**Searching point defects in crystals that contain selenium for a target change in volume per atom**

Which of these 13 point defects in crystals that contain selenium has a change in volume per atom of −1.388 %, within 0.200 %? The change in volume per atom is calculated for one candidate at a time with PBE in CP2K. Here is the distance to the site's neighbours of each candidate, from earlier calculations.

| candidate | crystal structure | defect | mean distance to neighbours (Å) |
|---|---|---|---|
| Ca4Te3Se | Pm-3m | Pb-doped, cell of 32 atoms | 3.209 |
| Pb5Se3S2 | C2/m | Al-doped, cell of 30 atoms | 2.668 |
| SnPbSe2 | R-3m | Bi-doped, cell of 28 atoms | 3.033 |
| Ti6SeS5 | P-6m2 | 5% Te | 2.717 |
| Ge2SnTeSe2 | P3m1 | 25% P | 2.818 |
| Cd2SeS | P3m1 | 25% Sb | 2.910 |
| Pb6Te5Se | C2/m | Sb-doped, cell of 24 atoms | 3.189 |
| HgSe | P3_221 | Cd-doped, cell of 24 atoms | 2.662 |
| ZnIn2Se4 | I-42m | 25% Si | 2.334 |
| Zn3Cd2Te3Se2 | R3m | 16.7% P | 2.534 |
| Pb3TeSe2 | P-3m1 | Bi-doped, −1.5% biaxial strain in the (0001) plane, cell of 24 atoms | 3.194 |
| PdSe2 | Pa-3 | Bi-doped, cell of 24 atoms | 2.759 |
| Bi2SeO2 | I4/mmm | Sb-doped, cell of 25 atoms | 3.646 |

The choice is guided by earlier results for point defects in crystals that contain selenium. There, crystals with a larger distance to the site's neighbours mostly had a larger change in volume per atom.

1. For Zn3Cd2Te3Se2 with 16.7% P, the first candidate, the calculation gives −3.624 %.
2. The result is too low. We move to Cd2SeS with 25% Sb, whose distance to the site's neighbours is larger at 2.910 Å, and get 2.551 %.
3. The linear estimate is a distance to the site's neighbours of about 2.670 Å. Al-doped Pb5Se3S2, whose distance to the site's neighbours is 2.668 Å, comes nearest and gives −1.094 %.
4. Drawing a straight line through the last two results, the target should lie near a distance to the site's neighbours of 2.648 Å. The closest remaining candidate is Cd-doped HgSe (2.662 Å), which gave −1.461 %.

This is the crystal we were looking for, so the search stops here.